### Band gap of HfO2 (P4_2/nmc) versus biaxial strain in the (001) plane: search for a target value

The aim is to find the biaxial strain in the (001) plane at which the band gap of HfO2 (P4_2/nmc) reaches 4.21 eV, within 0.02 eV. Calculations with WC in FLEUR are used. Before the calculations, each structure was relaxed with PBE. Results can be obtained for -1, 0, +1 and +2 %, but not for intermediate or other settings.

At 0 %, the first run yields 4.52 eV. This is too high, and one run does not show which way to go. A second run at +2 % gives 4.20 eV. This is within tolerance of the target, 4.21 eV, and the search ends after two runs.